At which biaxial strain in the (0001) plane does the strain normal to the plane of Li2TaNbS6 (R3) come to 0.6 %, within 0.1 %? I tried to answer this with PET-MAD-S 1.6 calculations in UPET. The settings available to me were limited to -2, -1, +1 and +2 %.

At -2 %, the result is 1.3 %. So far the value was too high. It is well established that a crystal that is stretched in a plane usually gets thinner across it, so the next setting to try was -1 %, and it gave 0.6 %. That result lies within the tolerance, so two runs were all it took.